The aim is to find, among 10 crystals that contain aluminium, one with a band gap of 2.9 eV (tolerance 0.1 eV). Candidates are calculated one by one using r2SCAN in VASP 6.6.1. Earlier calculations give the following values of mean nearest-neighbour distance for the candidates:

```
candidate           mean nearest-neighbour distance (Å)
Zn2Al3InO8 (R-3m)                                1.9433
LiAlCu2 (Heusler)                                2.5278
Al2CoCu (P4/mmm)                                 2.4771
Ga3AlAs4 (Amm2)                                  2.4531
AlW (P4/mmm)                                     2.7016
ScAl2BiO6 (P4/mmm)                               1.9911
Cr2AlSi (P6_3/mmc)                               2.5317
AlSbAs2 (Pmn2_1)                                 2.5016
V2AlGaO8 (P-1)                                   1.7982
Al8FeRuOs2 (Pm)                                  2.5472
```

The choice was guided by earlier results for crystals that contain aluminium: where the mean nearest-neighbour distance is larger, the band gap is mostly smaller. The search begins with Ga3AlAs4, whose band gap comes out at 1.2 eV. With the result too low, the next choice is ScAl2BiO6, which has a smaller mean nearest-neighbour distance (1.9911 Å). The calculation gives 2.7 eV. On a linear estimate the target corresponds to a mean nearest-neighbour distance of about 1.9295 Å. Among those left, Zn2Al3InO8 lies closest with 1.9433 Å. Its result is 3.5 eV. The search ended without a match. On the results gathered and the rule that guided the search, the wanted crystal should have a mean nearest-neighbour distance between 1.9433 Å and 1.9911 Å, but none of the untried candidates falls in that range. The closest result was that of ScAl2BiO6, at 2.7 eV.